Screening crystals of three elements by minimum direct gap

This search looked for a minimum direct gap of 1.8 eV, within 0.2 eV, among 14 crystals of three elements. The minimum direct gap was computed candidate by candidate with PBE0@PBE in GPAW. The crystal structures had been relaxed with PBE before these calculations.

For all candidates, the mean atomic mass was known beforehand:

| candidate | structure | mean atomic mass (u) |
|---|---|---|
| BaMgTe4 | P2_1/c | 112 |
| Al2GaP3 | Cm | 36 |
| ZrHfSe4 | Pmmn | 98 |
| Ge3SnO8 | Cmmm | 39 |
| GaIn2N3 | Cmc2_1 | 57 |
| CaPbF4 | R-3m | 54 |
| NaTaS3 | R3c | 60 |
| Al2GaN3 | Cm | 28 |
| Na2CO3 | C2/m | 18 |
| Si5PbN8 | I-4 | 33 |
| Mg7ZnO8 | P2/m | 23 |
| HfMoO5 | Pm | 51 |
| ZnSiO3 | Ibam | 28 |
| Na4SnO4 | P-1 | 31 |

For crystals of three elements, earlier results indicated that the minimum direct gap was mostly smaller when the mean atomic mass was higher. Candidates were picked on that basis. Candidate 1, ZnSiO3, gave a minimum direct gap of 6.2 eV. Too high. A higher mean atomic mass was sought, and ZrHfSe4, at 98 u, gave 1.9 eV. This crystal met the target, so the search stopped here.